**Adjustment of biaxial strain in the (0001) plane for a prescribed density of PdPtSi (P-62m)**

At which biaxial strain in the (0001) plane does the density of PdPtSi (P-62m) reach 12.427 g/cm³, within 0.005 g/cm³? This is determined by calculations with PBE in the unnamed code. No settings other than -1.5, -1, -0.5 and 0 % were considered in the calculations.

The search is started at 0 %, where 12.402 g/cm³ is obtained. The next run used -0.5 %, which gave 12.428 g/cm³. This setting was chosen on the side indicated by physics, since stretching a crystal usually lowers its density and the preceding value was too low.

The deviation from the target is within the tolerance. The search was therefore closed. From an interpolation between the runs, exactly 12.427 g/cm³ is expected at about -0.481 %.